# Looking through crystals of two elements for a given mean nearest-neighbour distance

This section describes a search among 10 crystals of two elements for a mean nearest-neighbour distance of 2.0634 Å, allowing 0.0200 Å. Candidates are calculated one at a time with LDA in CP2K. The mean atomic mass of each candidate is already known and is listed in the table below.

| candidate | structure | mean atomic mass (u) |
|---|---|---|
| ZrS2 | CdI2 type | 51.78 |
| V3As | Pm-3n | 56.94 |
| Ga3Ge | C2/m | 70.45 |
| NaBr | rock salt | 51.45 |
| TiSi | Pnma | 37.98 |
| Al3Ni2 | P-3m1 | 39.67 |
| TiN | R3m | 30.94 |
| MgB2 | P6/mmm | 15.31 |
| Si3Ge | P-4m2 | 39.22 |
| NiAg2 | I4/mmm | 91.48 |

Earlier results for crystals of two elements show that those with a higher mean atomic mass mostly have a larger mean nearest-neighbour distance. We use this to guide the choice among the candidates.

1. Starting with ZrS2, we obtain a mean nearest-neighbour distance of 2.5280 Å.
2. We are above the target, so a crystal with a lower mean atomic mass comes next. For MgB2, with 15.31 u, the value is 2.0006 Å.
3. The result lies below the target, and we therefore turn to a crystal with a higher mean atomic mass: TiN, whose mean atomic mass is 30.94 u. It gives 2.0650 Å.

With this value inside the tolerance, the search is complete after three runs, and this crystal is the one sought.